Which biaxial strain in its plane gives PtSe2 (single layer) a mean nearest-neighbour distance of 2.5588 Å, to within 0.0010 Å? We find out by calculating with GFN1-xTB in tblite 0.8.0. The settings we can actually compute are -1.5, 0, +1.5 and +3 %, and that is the full list.

Running first at 0 %, we get 2.5385 Å.

Right now we are too low. Here the physics helps: stretching a crystal usually moves its atoms apart. That points us to +3 %, which gives 2.5583 Å.

That falls inside the tolerance around the target, and we are done after two runs.